At which pressure does the lattice parameter b of LiAgSe3C (Cc) come to 6.225 Å, within 0.010 Å? Calculations with PBEsol, performed in GPAW, are used to answer this. Calculations are available only at the following settings: 0, 1.5, 3 and 6 GPa.

The starting point is 0 GPa. The result there is 6.335 Å. The value so far is too high. Since pressure usually shortens the lattice parameters, the next run uses 1.5 GPa, which gives 6.277 Å.

A straight line through the last two runs reaches the target at about 2.8 GPa. The nearest available setting is 3 GPa, which gives 6.225 Å. This is within tolerance. The setting 3 GPa, giving 6.225 Å, is therefore accepted after three runs.

The runs described above are listed below in the order in which they were made.

<table>
<tr><th>pressure (GPa)</th><th>b (Å)</th></tr>
<tr><td>0</td><td>6.335</td></tr>
<tr><td>1.5</td><td>6.277</td></tr>
<tr><td>3</td><td>6.225</td></tr>
</table>